## Target band gap among crystals that contain gallium

Target: a band gap of 0.93 eV within 0.04 eV, among 10 crystals that contain gallium. Each candidate is calculated in turn with revTPSS in VASP 6.6.1. All calculations use structures relaxed earlier with PBE+D3(BJ). The table gives the mean atomic mass, already known, for every candidate.

\begin{tabular}{lr}
\hline
candidate & mean atomic mass (u) \\
\hline
GaIn3Se2S2 (P3m1) & 79.5 \\
GaInSeS (P3m1) & 73.9 \\
Ga2In2SeS3 (P3m1) & 68.0 \\
GaInSe2 (R3m) & 85.6 \\
Ga2SeS (P-6m2) & 62.6 \\
Ga3In3Te2Se4 (Cm) & 93.7 \\
GaS (P6\_3mc) & 50.9 \\
GaS (R3m) & 50.9 \\
Ga3InSe4 (P3m1) & 80.0 \\
GaS (zinc blende) & 50.9 \\
\hline
\end{tabular}

For crystals that contain gallium, earlier results link a higher mean atomic mass mostly to a smaller band gap. The search uses this to choose candidates. GaInSe2 comes first and gives 0.45 eV. Too low. Next is Ga2In2SeS3, whose mean atomic mass is lower at 68.0 u, giving 0.93 eV. With the result inside the tolerance of the target, this crystal is the one sought. The search took two runs.